Share of Pt replaced by Cu as a control parameter for the Grüneisen parameter of Pt (fcc)

The aim was to identify the share of Pt replaced by Cu at which Pt (fcc) has a Grüneisen parameter of 2.44, within 0.03. To this end, PBEsol calculations were carried out with VASP. Only the settings 0, 25, 50, 75 and 100 % could be sampled in the calculations.

At 0 %, a value of 2.57 was obtained.
The first run sat at the edge of the available settings and exceeded the target. The search therefore moved inward to 25 %, where the result was 2.42.
The deviation from the target of 2.44 is smaller than the tolerance, and the search was stopped at this point.
Exactly 2.44 would be reached at approximately 21.7 %, as estimated by interpolation between the runs.